Adjustment of the lattice parameter c of Ga2InBN4 (P3m1) by variation of pressure

Calculations with PET-MAD-S 1.6 in UPET 0.3.1 were used to establish at which pressure the lattice parameter c of Ga2InBN4 (P3m1) comes to 10.2090 Å, with a tolerance of 0.0060 Å. Calculations are available only at 0, 4, 8 and 12 GPa.

Starting at 0 GPa gave 10.3334 Å. Because pressure usually shortens the lattice parameters, a result that is too high indicates on which side the next setting lies. 4 GPa was therefore run, giving 10.2886 Å.

Joining the last two results by a straight line puts the target at roughly 11.1 GPa. At 12 GPa, the nearest available setting, the result was 10.2098 Å. This lies within the tolerance, and the search was completed.